## Finding the right strain along [001] under uniaxial stress for a target volume per atom in La2Y2N3F3 (Pm)

My question here is simple: what strain along [001] under uniaxial stress brings the volume per atom of La2Y2N3F3 (Pm) to 17.35 Å³, give or take 0.01 Å³? To find out, I ran PBE calculations in VASP. The settings available to me were limited to -1.6, -0.8, 0, +0.8 and +1.6 %.

I started at 0 % and got 17.29 Å³. So far the value was too low. It is well established that stretching a crystal usually gives it more volume, so the next setting to try was +1.6 %, and it gave 17.35 Å³. That is close enough to the target of 17.35 Å³, so the search ends after two runs.